Goal: find, among 8 crystals with the cubic perovskite structure that contain bromine, a crystal whose band gap is within 0.1 eV of 3.0 eV. The band gap of each candidate is calculated separately with PBE in VASP 6.6.1. The table below lists the volume per atom of every candidate, taken from earlier calculations.

| candidate | volume per atom (Å³) |
|---|---|
| MoBrF3 | 19.24 |
| KSrBr3 | 42.87 |
| ZnTlBr3 | 29.26 |
| NaTiBr3 | 29.78 |
| NaSnBr3 | 39.89 |
| NaMgBr3 | 30.01 |
| SrTlBr3 | 42.14 |
| NaSrBr3 | 42.53 |

Within crystals with the cubic perovskite structure that contain bromine, earlier results link a larger volume per atom to a larger band gap in most cases. Candidates are chosen with this in mind.

Candidate 1, NaSnBr3, yields 0.5 eV. To bring the value up, KSrBr3 is chosen for its larger volume per atom of 42.87 Å³. It yields 3.7 eV. A linear estimate from the last two results points to a volume per atom near 42.22 Å³. The closest remaining candidate is SrTlBr3, at 42.14 Å³, with 0.0 eV. That is too low, so a crystal with a larger volume per atom comes next: NaSrBr3, with a volume per atom of 42.53 Å³. It gives 3.0 eV. This crystal fits the requirement within the tolerance, which completes the search after four runs.